### Locating the strain along [1-100] under uniaxial stress at which Al2InSb3 (P3m1) attains a given band gap

We sought the strain along [1-100] under uniaxial stress at which the band gap of Al2InSb3 (P3m1) reaches 0.38 eV to within 0.01 eV, using PBE calculations in FLEUR. Runs are available at 0, +0.5, +1 and +1.5 % and at no other settings.

We began at 0 %, which yielded 0.44 eV.

An extreme setting was used for the first run, and its value exceeded the target. The remaining candidates therefore all lay to one side of it. Moving to +1 % gave 0.38 eV. With this value inside the tolerance, the search was concluded.